**Finding a wanted minimum direct gap among crystals that contain nitrogen**

Among 9 crystals that contain nitrogen, you look for a minimum direct gap of 2.246 eV, with a tolerance of 0.100 eV. The calculations run one by one in SIESTA with PBEsol+D3(BJ). Before these calculations, another method, r2SCAN, relaxed the structures.

For each candidate you already know the mean atomic mass, as listed here.

| candidate | mean atomic mass (u) |
|---|---|
| SnH5CI3N2 (Amm2) | 45.4 |
| Si2SnN4 (P2_1/m) | 33.0 |
| AlGaIn6N8 (P3m1) | 56.1 |
| AlIn2BN4 (Cm) | 40.4 |
| MgGa2SiN4 (I-42m) | 31.0 |
| AlIn3N4 (Pm) | 53.4 |
| Al3B5N8 (Cm) | 15.4 |
| ZnGeN2 (Pna2_1) | 41.5 |
| AlGa5N6 (P31m) | 38.3 |

The choice follows a trend from earlier results for crystals that contain nitrogen. Where the mean atomic mass is higher, the minimum direct gap is mostly smaller.

1. For AlGaIn6N8, the first candidate, you obtain 0.393 eV.
2. That is too low, so the next candidate has a lower mean atomic mass: Si2SnN4, with 33.0 u. It gives 2.456 eV.
3. The last two points suggest, on a straight line, a mean atomic mass of roughly 35.4 u. Among the remaining crystals AlGa5N6 is closest, at 38.3 u. Its result is 2.307 eV.

That matches the target of 2.246 eV, and the search ends after three runs.